This search covers 8 crystals of three elements. The goal is an elastic constant C33 of 92 GPa, within 10 GPa. Candidates are calculated one at a time with SevenNet-0 in SevenNet.

We start from known values. The table shows the volume per atom of each candidate, taken from earlier calculations.

| candidate | structure | volume per atom (Å³) |
|---|---|---|
| ScHfC2 | R-3m | 12.8 |
| TaVC | P3m1 | 12.9 |
| Fe4SbP | P4mm | 13.3 |
| FeCo2Ni | P4mm | 10.8 |
| La2PN | P4/nmm | 23.8 |
| Ge5SnPb4 | I-4m2 | 33.1 |
| Mg2SeS | R3m | 25.0 |
| TaAsO5 | P4/nmm | 13.3 |

The choice is guided by earlier results for crystals of three elements. In those, the volume per atom and the elastic constant C33 mostly move in opposite directions. A larger volume per atom therefore points to a lower elastic constant C33. Ge5SnPb4 is calculated first. Its elastic constant C33 is 54 GPa. The result is below the target. The next candidate should have a smaller volume per atom. We take Mg2SeS, whose volume per atom is 25.0 Å³. It gives 90 GPa. This is the crystal we were looking for. The search stops here.